For TiTaVSi6 (P2), the aim is a density of 6.09 g/cm³, within 0.01 g/cm³, by adjusting the biaxial strain in the (001) plane. Each run is calculated with MACE-MPA-0 in MACE 0.3.16. Calculations are available only at -3, -2, -1 and 0 %.

The search starts at 0 %, which gives 6.00 g/cm³.

Since stretching a crystal usually lowers its density and the present value is too low, -1 % is the natural next setting. It yields 6.09 g/cm³. This is close enough to the target, and two runs suffice.